**Search over biaxial strain in the (0001) plane for a target minimum direct gap in ScInN2 (P3m1)**

This section follows a search for the biaxial strain in the (0001) plane that brings the minimum direct gap of ScInN2 (P3m1) to 1.430 eV, with a tolerance of 0.010 eV, based on PBEsol runs in GPAW. Runs are available at 0, +1.2, +2.4 and +3.6 % and at no other settings, which means the setting in question can only be one of these.

At 0 %, the first value obtained is 1.454 eV. With the first run placed at an extreme setting and its result too high, the remaining choices all lay on one side of it. The search therefore continued with +1.2 %, and the result there was 1.429 eV. The result is within the tolerance of the target, which concludes the search.